This section describes how I searched for the pressure at which the lattice parameter c of AlCu2Ag (R-3m) equals 20.7527 Å within 0.0400 Å, with calculations at the optB88-vdW level in SIESTA. Only 0, 4, 8 and 16 GPa can be used as settings.

I started at 0 GPa, which gives 21.1852 Å. The value so far is too high. Since pressure usually shortens the lattice parameters, I moved to 8 GPa, which gave 20.7790 Å. The value is within the tolerance, so the search was complete after two runs.